**Search over strain along [001] under uniaxial stress for a target maximum atomic spin moment in Fe3Pt2Re3 (Amm2)**

The task was to find the strain along [001] under uniaxial stress at which the maximum atomic spin moment of Fe3Pt2Re3 (Amm2) reached 1.85 μB, within 0.01 μB. This was determined with PBEsol calculations in VASP. Only the settings -4.5, -3, -1.5 and 0 % were available for runs.

The first run, at 0 %, gave 1.72 μB. The search started from an end setting, where the value was found to be too low. This left settings on one side only. -3 % followed and yielded 1.81 μB. A straight-line estimate through the last two results gave roughly -4.3 %. Rounded to the nearest available setting, -4.5 %, this yielded 1.85 μB. That value lay within the tolerance, and the search was closed.